This study seeks the biaxial strain in the (100) plane that brings the volume per atom of Ba2CaWS6 (I4/m) to 24.58 Å³, within 0.04 Å³, by means of PBEsol calculations with GPAW. Calculations could be carried out only at 0, +1, +2 and +3 %.

At 0 %, the first result is 24.33 Å³.

The current value is too low. As stretching a crystal usually gives it more volume, the appropriate next setting is +1 %, for which the calculation returned 24.56 Å³. The result agrees with the target of 24.58 Å³ within the tolerance, which concludes the search.